## Screening of crystals of space group I-4 for a given mean nearest-neighbour distance

Calculations with MACE-MPA-0 in MACE 0.3.16 are made for one candidate at a time to find which of 11 crystals of space group I-4 has a mean nearest-neighbour distance of 1.74 Å to within 0.03 Å.

Candidates and their known mean atomic masses:

| candidate | mean atomic mass (u) |
|---|---|
| CaCu2SnSe4 | 75 |
| LuTaSi2O8 | 45 |
| MgZnCd2Se4 | 79 |
| HfSnS4 | 71 |
| SnO2 | 50 |
| Ca2MgGe2Pb | 76 |
| CaCu2PbSe4 | 86 |
| ZrHfGe2O8 | 45 |
| CaCu2GeSe4 | 69 |
| GaInCu2Te4 | 103 |
| AlBiO4 | 50 |

Among crystals of space group I-4, a higher mean atomic mass has mostly gone with a larger mean nearest-neighbour distance in earlier results, and the search uses this to choose the next candidate.

Run 1: CaCu2PbSe4, 2.53 Å. The value exceeds the target. Next is SnO2, which has a lower mean atomic mass (50 u). Result: 1.97 Å. This is too high, so a crystal with a lower mean atomic mass is next: LuTaSi2O8, with 45 u. It gives 1.75 Å. This is the crystal that was looked for, and the search ends.